Selecting among films that contain tungsten by surface energy

This section looks for one among 12 films that contain tungsten with a surface energy of 1.12 J/m², within 0.07 J/m². Candidates are calculated one at a time with PBEsol in VASP. Earlier calculations give the mean nearest-neighbour distance for every candidate. They are listed below.

| candidate | crystal structure | film | mean nearest-neighbour distance (Å) |
|---|---|---|---|
| TaWSi4(100) | Cmmm | 9.1 Å | 2.577 |
| TaW(100) | C2/m | 6.4 Å | 2.659 |
| MnWO4(001) | P2/c | 10.0 Å | 1.862 |
| W3MoSi8(010) | Cmmm | 7.8 Å | 2.535 |
| WP2(100) | C2/m | 14.8 Å | 2.397 |
| W3Si5Ge(010) | Cm | 6.8 Å | 2.529 |
| W3Mo2(010) | Fmmm | 6.7 Å | 2.666 |
| TiW3(100) | C2/m | 4.5 Å | 2.584 |
| WP(001) | Pnma | 12.5 Å | 2.444 |
| TiTa2W2C5(110) | I4/mmm | 8.8 Å | 2.086 |
| W2MoSi6(001) | C222 | 19.8 Å | 2.513 |
| FeW3(110) | Fm-3m | 6.5 Å | 2.601 |

The choice is guided by earlier results. For films that contain tungsten, those with a larger mean nearest-neighbour distance mostly show a higher surface energy.

WP2(100) is the first candidate. Its surface energy is 1.79 J/m².

The value is too high. So the search moves to a smaller mean nearest-neighbour distance. The next candidate is TiTa2W2C5(110) (2.086 Å), which gives 1.61 J/m².

This is too high. So the next candidate should have a smaller mean nearest-neighbour distance. It is MnWO4(001), with a mean nearest-neighbour distance of 1.862 Å. It gives 1.11 J/m².

The value is close enough to 1.12 J/m². This crystal is therefore the answer.